The question was at which biaxial strain in the (0001) plane the volume per atom of GaGe2BiTe5 (P3m1) comes to 26.1 Å³, within 0.1 Å³. I answered it by calculations with LDA in CP2K. As it stands, we can compute results at -4.5, -3, -1.5 and 0 % and at no other settings.

A first run at 0 % gave a value of 27.6 Å³. With the result too high, I relied on the fact that stretching a crystal usually gives it more volume. That points towards -3 %, which gave 26.6 Å³. Drawing a straight line through the last two results, one arrives at about -4.5 %. The closest setting available is -4.5 %, and it gave 26.1 Å³. With this result the target is met within the tolerance, after three runs.